# Identifying a crystal with a given minimum direct gap among crystals that contain cadmium

We search 8 crystals that contain cadmium for one with a minimum direct gap of 0.874 eV to within 0.050 eV. Candidates are calculated one after another using r2SCAN+SOC in the unnamed plane-wave code. The crystal structures had been relaxed with HSE06 before these calculations. The mean atomic mass of each candidate is already known and is listed below.

| candidate | mean atomic mass (u) |
|---|---|
| ZnCd2Hg2S5 (Cm) | 85.17 |
| Cd2SiSnP4 (I-4) | 61.94 |
| CdSiN2 (Pna2_1) | 42.13 |
| Cd4HgTe4Se (Imm2) | 123.96 |
| Mg2Cd3Te3Se2 (Cm) | 92.66 |
| ZnCd4Te4Se (I-4m2) | 110.44 |
| InCdAgSe3 (Cm) | 95.34 |
| GaCdSbSe (R3m) | 95.72 |

Among crystals that contain cadmium, a higher mean atomic mass has mostly gone together with a smaller minimum direct gap in earlier results, and the choice of candidates is guided by this.

The search begins with InCdAgSe3. Its minimum direct gap is 0.197 eV.

The value falls short of the target, so we turn to a lower mean atomic mass and calculate Cd2SiSnP4 (61.94 u), which yields 1.584 eV.

From the last two results, a linear estimate suggests a mean atomic mass of about 79.04 u. We therefore calculate ZnCd2Hg2S5, whose mean atomic mass of 85.17 u is the closest left, and obtain 0.847 eV.

This value agrees with the target of 0.874 eV within the tolerance, so this crystal is the one looked for.